Search over number of layers for a target ionisation energy of GaInSeS (P3m1)

Task: find the number of layers at which GaInSeS (P3m1) has an ionisation energy of 6.015 eV ± 0.010 eV, using LDA in VASP. Geometries come from an earlier relaxation with PBE+D3(BJ). No setting other than 1, 2, 3 and 4 layers can be run.

Starting point: 1 layer, giving 6.042 eV.
Since the first run, at an extreme setting, came out too high, the search can only move in one direction. 3 layers is next and yields 5.873 eV.
With the target bracketed by 1 layer and 3 layers, the next setting is 2 layers, which gives 6.011 eV.
The result is close enough to 6.015 eV, and the search ends here.